We search 13 crystals of space group P-3m1 for a minimum direct gap of 1.7 eV, within 0.1 eV. Each candidate is calculated in turn with HSE06+D3 in VASP 6.6.1.

Earlier calculations give the volume per atom of each candidate. The table lists these values.

| candidate | volume per atom (Å³) |
|---|---|
| In2TeSe | 33.2 |
| Bi4Sb2Se3 | 30.0 |
| Al2Cd2Se5 | 24.5 |
| Bi4P2Se3 | 26.9 |
| Sb2S3 | 24.8 |
| Ca2Al2Se5 | 26.0 |
| In2Se3 | 26.1 |
| TiP2O6F2 | 12.9 |
| Mg2Al2Se5 | 23.2 |
| TiN2O6F2 | 11.0 |
| Mg2Sc2Te2S3 | 26.1 |
| Mg2Ga2Te2S3 | 23.9 |
| Bi4As2Se3 | 27.8 |

Earlier work on crystals of space group P-3m1 shows a trend. A larger volume per atom mostly comes with a smaller minimum direct gap. The next candidate is chosen with this in mind.

1. For Bi4Sb2Se3, the first candidate, the minimum direct gap is 0.9 eV.
2. This lies below the target. We therefore try Ca2Al2Se5, whose volume per atom is smaller, at 26.0 Å³. Its result is 1.7 eV.

This is the crystal that was looked for. The search took two runs.